**Locating the pressure at which Cd2AsCl (P3m1) attains a given maximum zone-centre phonon frequency without LO shift**

The aim of this series is to determine at which pressure the maximum zone-centre phonon frequency without LO shift of Cd2AsCl (P3m1) reaches 236.9 cm⁻¹, within 1.0 cm⁻¹. Calculations with PBEsol in VASP are used to answer this. Runs are possible at 0, 1.5, 3, 4.5 and 6 GPa and at no other settings.

The initial run was made at 0 GPa and produced 209.2 cm⁻¹. The starting setting was the most extreme one available. Its value fell short of the target. Settings on the far side do not exist, so the search moved the other way. With 3 GPa, the value is 220.0 cm⁻¹.

On a straight-line estimate through the last two results, the target lies at about 7.7 GPa. The next run was therefore made at 6 GPa, the nearest possible setting, and gave 236.5 cm⁻¹. The tolerance is met, and the search is accordingly closed.